The search covers 12 crystals that contain carbon, looking for a longitudinal speed of sound of 10.2 km/s give or take 0.1 km/s. Each candidate is calculated in turn, with PBEsol in the unnamed code.

The table lists the mean atomic mass of each candidate, which is already known.

| candidate | structure | mean atomic mass (u) |
|---|---|---|
| Ti7VC4 | R3m | 36.17 |
| Ti2TaNbC4 | P4/mmm | 52.20 |
| Ti2VC3 | I4/mmm | 30.45 |
| Mo2GeC | P-6m2 | 69.14 |
| HfTi2CN2 | I4mm | 52.37 |
| ZrC | rock salt | 51.62 |
| HfWMoC3 | P3m1 | 82.39 |
| ZrNbRuC | P-6m2 | 74.30 |
| Nb2RuC | P6_3/mmc | 74.72 |
| NbVC | I-4m2 | 51.95 |
| TiTa2NbC4 | I-4m2 | 68.84 |
| Ta2V2CN | P3m1 | 81.63 |

For crystals that contain carbon, earlier results link a higher mean atomic mass with a lower longitudinal speed of sound in most cases. That trend steers the choice of candidate. The first candidate is HfWMoC3, with a longitudinal speed of sound of 6.6 km/s. Too low. The next candidate should have a lower mean atomic mass, so Ti2VC3 (30.45 u) is tried. It gives 10.2 km/s. This is the crystal that was looked for, so the search ends here.